## Search among crystals that contain tantalum for a set maximum zone-centre phonon frequency without LO shift

The aim is to find which of 11 crystals that contain tantalum has a maximum zone-centre phonon frequency without LO shift of 650.4 cm⁻¹, to within 20.0 cm⁻¹. The maximum zone-centre phonon frequency without LO shift is calculated for one candidate at a time with r2SCAN in VASP.

Known values of mean atomic mass for the candidates are as follows.

| candidate | structure | mean atomic mass (u) |
|---|---|---|
| TaVC2 | P4/mmm | 64 |
| TaRh3 | Cu3Au type | 122 |
| TaC | P6_3/mmc | 96 |
| TaVN2 | P-6m2 | 65 |
| TaAl3 | Cmmm | 65 |
| TaSi2 | I4/mmm | 79 |
| TiTaC | P3m1 | 80 |
| TaNb3Sb2As2 | Pmm2 | 107 |
| Ta6As5P | P-62m | 124 |
| TaSi2 | Fddd | 79 |
| TaPbSe2 | P-6m2 | 137 |

Among crystals that contain tantalum, a higher mean atomic mass has mostly gone with a lower maximum zone-centre phonon frequency without LO shift in earlier results. The search uses this to pick the next candidate.

1. Starting with TiTaC, the result is 625.8 cm⁻¹.
2. Too low, so TaSi2 (I4/mmm) is chosen next for its lower mean atomic mass of 79 u. Its result is 349.0 cm⁻¹.
3. The result for TaSi2 (I4/mmm) moved away from the target, against the rule of thumb, so the mean atomic mass is not all that counts. As the result is too low, the search moves to a lower mean atomic mass, choosing TaVC2 (64 u). This gives 684.4 cm⁻¹.
4. As the result is too high, the search moves to a higher mean atomic mass, choosing TaVN2 (65 u). This gives 652.8 cm⁻¹.

This is the crystal being sought, so the search ends here.